Finding the biaxial strain in the (111) plane that gives ScGa3 (Cu3Au type) the wanted maximum zone-centre phonon frequency without LO shift

At which biaxial strain in the (111) plane does the maximum zone-centre phonon frequency without LO shift of ScGa3 (Cu3Au type) reach 262.7 cm⁻¹, within 1.0 cm⁻¹? We answer this with calculations using PBEsol in VASP 6.6.1. One practical point before we go on: calculations can be done only at -2.25, -1.5, -0.75 and 0 %.

At 0 %, the first calculation gives 256.2 cm⁻¹. Here is what we know so far: the first run used the end of the range, and its value is too low. The remaining settings all lie on one side of it. Trying -1.5 % next, we get 270.6 cm⁻¹. A straight line through the last two runs reaches the target at about -0.68 %. The nearest setting available is -0.75 %, and it gives 263.2 cm⁻¹. That is close enough to the target of 262.7 cm⁻¹, so the search stops here after three runs.